Search over pressure for a chosen band gap of Zn4TeSe2S (Pmm2)

We want the pressure at which Zn4TeSe2S (Pmm2) has a band gap of 1.159 eV, to within 0.010 eV. To find it we run WC in SIESTA 5.4.2 at several settings. The setup allows runs at 0, 1, 2 and 4 GPa and at nothing in between.

A first calculation at 2 GPa yields 1.053 eV.

Below target. To learn which way the value moves, we run at 4 GPa as well and obtain 1.160 eV.

That meets the target of 1.159 eV within the tolerance, so no further runs are needed.

By interpolation between the runs, 1.159 eV exactly corresponds to about 3.98 GPa.